We determine the pressure at which the elastic constant C33 of CaC2 (I4/mmm) reaches 472.3 GPa within 10.0 GPa, using PBEsol calculations in Quantum ESPRESSO. Calculations are available only at the following settings: 0, 5, 10, 15 and 20 GPa.

The first run, at 0 GPa, gives 250.0 GPa. With the first result, obtained at the end of the range, lying below the target, the remaining candidates all lie on one side. 10 GPa follows and yields 368.1 GPa. The linear estimate is 18.8 GPa. The nearest setting, 20 GPa, is calculated next and gives 476.2 GPa. Result: 20 GPa, giving 476.2 GPa (target 472.3 GPa). Total: three runs.

For reference, the full set of runs is tabulated below in order of execution.

| pressure (GPa) | C33 (GPa) |
|---|---|
| 0 | 250.0 |
| 10 | 368.1 |
| 20 | 476.2 |